This search varies the biaxial strain in the (0001) plane for EuMnO2 (R-3m). The target is a mean nearest-neighbour distance of 2.362 Å, give or take 0.002 Å. The calculations use PBE in VASP. The runs are limited to -1, 0, +1 and +2 %.

A run at 0 % comes first. It gives 2.351 Å. The current value is too low. The next setting follows from physics, because stretching a crystal usually moves its atoms apart. We choose +1 %. It yields 2.363 Å. This is close enough to the target of 2.362 Å. The search is complete. Exactly 2.362 Å would fall at about +0.92 %, interpolated between the runs.